Calculations with PET-OMAD-S in UPET are used to find which of 12 crystals of space group R3m has a minimum optical phonon frequency of 106 cm⁻¹. Candidates are taken one by one, and a deviation of up to 3 cm⁻¹ is accepted.

The candidates and their known mean atomic masses are as follows.

| candidate | mean atomic mass (u) |
|---|---|
| HfTi4CN4 | 43.8 |
| BeHgS2 | 68.4 |
| AuSbTe2 | 143.5 |
| In5Sb4P | 109.2 |
| ZnCuSe2 | 71.7 |
| SnPbTeSe | 133.1 |
| Mg2Zn3SeS4 | 45.2 |
| InCdSbS | 95.3 |
| GaBN2 | 27.1 |
| InCdPS | 72.6 |
| InBAsN | 53.6 |
| ZnAlSbTe | 85.4 |

Previous results for crystals of space group R3m suggest a link: a higher mean atomic mass mostly comes with a lower minimum optical phonon frequency. The choice of candidates follows this.

1. SnPbTeSe is calculated first. The result is 39 cm⁻¹.
2. Too low. The search moves to a lower mean atomic mass and takes InCdSbS (95.3 u). Its result is 39 cm⁻¹.
3. Since the value is too low, BeHgS2 is chosen next for its lower mean atomic mass, 68.4 u. It gives 64 cm⁻¹.
4. That is too low, so the next candidate has a lower mean atomic mass: Mg2Zn3SeS4, with 45.2 u. It gives 43 cm⁻¹.
5. The result for Mg2Zn3SeS4 moved away from the target, against the rule of thumb. So the mean atomic mass is not all that counts. The search goes on. Since the value is too low, GaBN2 is chosen next for its lower mean atomic mass, 27.1 u. It gives 261 cm⁻¹.
6. A straight line through the last two results puts the target at a mean atomic mass of about 40.0 u. Of the remaining candidates, HfTi4CN4 comes nearest, with 43.8 u, and gives 107 cm⁻¹.

That matches the target of 106 cm⁻¹, so this is the crystal sought. The search stops here.